Target: a density of 5.49 g/cm³ for BaSrTi2O6 (Fm-3m), within 0.01 g/cm³, set by strain along [111] under uniaxial stress. Runs use PET-OMat-S in UPET. Runs can be performed at -4.5, -3, -1.5 and 0 % and at no other setting.

First run: -3 %, with 5.54 g/cm³. The value so far is too high. Since stretching a crystal usually lowers its density, the next setting is -1.5 %, which gives 5.49 g/cm³. This meets the target within the tolerance, and no further runs are needed.